**Choosing the share of Sn replaced by Pb that gives Cu2AuSn3 (Cm) a wanted lattice parameter c**

Here the task is to find which share of Sn replaced by Pb gives Cu2AuSn3 (Cm) a lattice parameter c of 9.118 Å, within 0.001 Å, and PET-OMat-S calculations in UPET do the work. Keep in mind, though, that runs are possible at 0, 5.56, 8.33 and 16.67 % and nowhere in between.

First we try 8.33 %. That gives 9.111 Å.

Too low, but one run alone doesn't show the direction, so we try 0 % next and get 9.104 Å.

Following a straight line through the last two results lands us near 16.7 %. Running at the closest setting, 16.67 %, we get 9.118 Å.

That is close enough, and with three runs made the search is finished.